Among 9 crystals that contain scandium, we look for one whose volume per atom lies within 0.3 Å³ of 10.5 Å³. The calculations use MACE 0.3.16 at the MACE-MPA-0 level, one candidate at a time. For all candidates, the mean atomic mass is available in advance:

```json
[
  {"candidate": "Sc2GaInN4", "structure": "P2/m", "mean atomic mass (u)": 41.3},
  {"candidate": "Sc2GaCo", "structure": "P4/mmm", "mean atomic mass (u)": 54.6},
  {"candidate": "ScAl3O6", "structure": "R3", "mean atomic mass (u)": 22.2},
  {"candidate": "LuScIn2O6", "structure": "P-3m1", "mean atomic mass (u)": 54.6},
  {"candidate": "Sc2MnAlC", "structure": "P4/mmm", "mean atomic mass (u)": 36.8},
  {"candidate": "Sc2CoPb", "structure": "P4/mmm", "mean atomic mass (u)": 89.0},
  {"candidate": "ScIn2N3", "structure": "Cc", "mean atomic mass (u)": 52.8},
  {"candidate": "YScTaNbO8", "structure": "P2", "mean atomic mass (u)": 44.6},
  {"candidate": "Sc2O3", "structure": "R-3c", "mean atomic mass (u)": 27.6}
]
```

In earlier results for crystals that contain scandium, crystals whose mean atomic mass is higher mostly have a volume per atom that is larger as well. This trend steers the search.

1. We begin with Sc2MnAlC, which gives 15.4 Å³.
2. The result lies above the target. We therefore move to a lower mean atomic mass and try ScAl3O6 (22.2 u), which gives 9.4 Å³.
3. From the last two results, a linear estimate places the target at about 24.9 u in mean atomic mass. Among those left, Sc2O3 is nearest, with 27.6 u, and returns 12.0 Å³.

After three runs, the workflow stops without finding a suitable crystal. The rule that guided the search, taken together with the values obtained, places the required mean atomic mass between 22.2 u and 27.6 u. No untried candidate lies within that interval. The nearest value came from ScAl3O6, with 9.4 Å³.